Which of 13 crystals that contain chromium has a density of 6.620 g/cm³, within 0.200 g/cm³? The density is calculated with PBEsol in GPAW for one candidate at a time.

For all candidates, the mean atomic mass is already available, as listed below.

```
candidate,structure,mean atomic mass (u)
CrW2CN2,Amm2,77
CrFe2Co2Ni7,P-4m2,58
Cr2MoO9,P4/mmm,29
CrGa4,Immm,66
MnCrSi2,Pmn2_1,41
NaCrSe2,R-3m,58
TiCrAlC,P-3m1,35
Cr3Si,Fm-3m,46
Cr2Cu2AsP,P4mm,56
CrFeB8,P2/m,19
MnCrFe8Si2B4,I4/m,41
CrB2,P6/mmm,25
CrSnF6,R-3,36
```

Among crystals that contain chromium, a higher mean atomic mass mostly goes with a higher density, according to earlier results. The search makes use of this. The search starts with CrFe2Co2Ni7, whose density comes out as 9.027 g/cm³. To bring the value down, the next candidate is MnCrSi2, with a lower mean atomic mass of 41 u. Its result is 5.858 g/cm³. A straight line through the previous two results reaches the target at a mean atomic mass of about 45 u. Calculating Cr3Si, the closest remaining candidate at 46 u, gives 6.776 g/cm³. The crystal therefore meets the requirement, and no further candidate is examined.